The task is to find the pressure at which Sc3GaO6 (R3) has a lattice parameter a of 5.142 Å, to within 0.006 Å. The calculations use PBEsol in the unnamed code. The data set covers the settings 0, 5, 10 and 20 GPa and no others.

We begin at 0 GPa, where the calculation gives 5.269 Å.

Because pressure usually shortens the lattice parameters, a result that is too high tells us which side to search on. The next run uses 10 GPa and gives 5.196 Å.

A straight line through the last two runs reaches the target at about 17.4 GPa. The nearest available setting is 20 GPa, which gives 5.140 Å.

That result is close enough to the target of 5.142 Å, and no further runs are needed.